Here the goal is a band gap of 4.9 eV, to within 0.1 eV, and the candidates are 12 crystals that contain cadmium. Using PBE0@PBE in GPAW, we calculate them one at a time. These calculations start from structures that had already been relaxed with another method, PBEsol.

Here is the known mean atomic mass for each candidate:

| candidate | mean atomic mass (u) |
|---|---|
| MgAl3GaCdO8 (R3m) | 29.67 |
| Cd2TeS (Cm) | 96.12 |
| Mg2CdC3N6 (C2/m) | 23.42 |
| ZnCdSiTe4 (I-4) | 102.33 |
| Cd2TeS (P-4m2) | 96.12 |
| MgZn4CdS6 (C2) | 49.22 |
| Mg3Zn6Cd3Se4S8 (Cm) | 57.28 |
| CdS (NiAs type) | 72.23 |
| MgZn2CdSe4 (P3m1) | 72.92 |
| Mg3Zn6Cd3Se8S4 (Cm) | 65.10 |
| ZnCdWMoO8 (P2) | 48.80 |
| Cd3SeS2 (I-4m2) | 80.05 |

For crystals that contain cadmium, earlier results show that mean atomic mass and band gap tend to move in opposite directions: a higher mean atomic mass mostly means a smaller band gap. We use this to pick the next candidate. The search begins with Cd2TeS (P-4m2), giving 2.0 eV. The result is below the target, so we turn to a crystal with a lower mean atomic mass, namely MgAl3GaCdO8 (29.67 u), which gives 5.5 eV. A linear estimate from the last two results points to a mean atomic mass near 41.06 u. Of those still untested, ZnCdWMoO8 is closest at 48.80 u, and it comes out at 5.0 eV. This crystal fits the target of 4.9 eV, and the search ends here.